Calculations with PET-OMat-S, run in UPET 0.3.1, are made one candidate at a time to find which of 10 crystals of space group P-6m2 reaches a maximum zone-centre phonon frequency without LO shift of 249.30 cm⁻¹, within 7.00 cm⁻¹. For every candidate, the mean atomic mass is known in advance and given below.

| candidate | mean atomic mass (u) |
|---|---|
| TiVC2 | 30.7 |
| ZrCo6NiGe5 | 66.7 |
| Ni3Ge2 | 64.3 |
| InNi9Sn2 | 73.4 |
| Co3Au3Sn2 | 125.6 |
| V3Mn3Sn2 | 69.4 |
| BaSrZr2Te6 | 117.3 |
| Co2BiP | 89.5 |
| Al6NiRu | 40.2 |
| CaYbMg4 | 51.7 |

Among crystals of space group P-6m2, a higher mean atomic mass mostly goes with a lower maximum zone-centre phonon frequency without LO shift, according to earlier results. The search uses this to choose the next candidate. For Al6NiRu, the first candidate, the calculated maximum zone-centre phonon frequency without LO shift is 397.26 cm⁻¹. This is too high, so a crystal with a higher mean atomic mass is tried next: InNi9Sn2, whose mean atomic mass is 73.4 u. It gives 250.64 cm⁻¹. This is the crystal that was sought, and no further candidates need to be checked.